The task was to find which of 11 crystals of space group I4/mmm that contain aluminium has an elastic constant C11 of 78 GPa, within 10 GPa. The elastic constant C11 was calculated for one candidate at a time with PBEsol in VASP 6.6.1. The formation energy of each candidate was already known from earlier calculations and is listed below.

<table>
<tr><th>candidate</th><th>formation energy (eV/atom)</th></tr>
<tr><td>TiAl3</td><td>-0.4095</td></tr>
<tr><td>Sc2AlInN4</td><td>-1.2311</td></tr>
<tr><td>Al2GaN3</td><td>-0.9798</td></tr>
<tr><td>AlAu2</td><td>-0.3615</td></tr>
<tr><td>Al3Mo2</td><td>-0.0891</td></tr>
<tr><td>NbAl3</td><td>-0.4311</td></tr>
<tr><td>SrAl4</td><td>-0.2188</td></tr>
<tr><td>Al2Fe</td><td>-0.3879</td></tr>
<tr><td>Sc2AlN3</td><td>-1.7442</td></tr>
<tr><td>Sc4AlN5</td><td>-1.8788</td></tr>
<tr><td>Al3W2</td><td>0.0851</td></tr>
</table>

The candidates were ordered using a trend found in earlier results for crystals of space group I4/mmm that contain aluminium: those with a higher formation energy mostly had a lower elastic constant C11.

Run one was done for Sc4AlN5 and gave 438 GPa. To bring the value down, a higher formation energy was needed. SrAl4, at -0.2188 eV/atom, was calculated and returned 79 GPa. The result met the target of 78 GPa within the tolerance, so this was the crystal being sought.